The question is which of 9 films with (001) faces that contain silicon reaches a maximum atomic spin moment of 0.67 μB, to within 0.09 μB. Each candidate is calculated in turn using PBEsol in Quantum ESPRESSO 7.5.

Values of mean nearest-neighbour distance from earlier calculations are collected for all candidates in the following table.

```
candidate	crystal structure	film	mean nearest-neighbour distance (Å)
Co2PtSi(001)	–	9 Å, Si at the surface	2.4338
Ti4CuSi3(001)	–	10 Å, Cu at the surface	2.4385
Fe2SiGe(001)	P2_1	4.5 Å	2.3045
MnCoSi(001)	Pnma	13.6 Å	2.2988
Ti4VSi3(001)	–	10 Å, V at the surface	2.4744
LaMnSi2(001)	Cmcm	6.0 Å	2.5253
CrMoSi2(001)	P2_1	14.1 Å	2.3917
MnSi(001)	P2_13	8.9 Å	2.3101
Ti4AlSi3(001)	–	10 Å, Al at the surface	2.4829
```

For films with (001) faces that contain silicon, earlier results show that a larger mean nearest-neighbour distance mostly goes with a smaller maximum atomic spin moment, and the choice of candidates followed this trend.

For the first candidate, MnSi(001), the result is 2.57 μB.

This is too high, so a crystal with a larger mean nearest-neighbour distance is next: Ti4VSi3(001), whose mean nearest-neighbour distance is 2.4744 Å. It gives 0.61 μB.

The result matches the target of 0.67 μB within the tolerance, so this crystal is the one sought.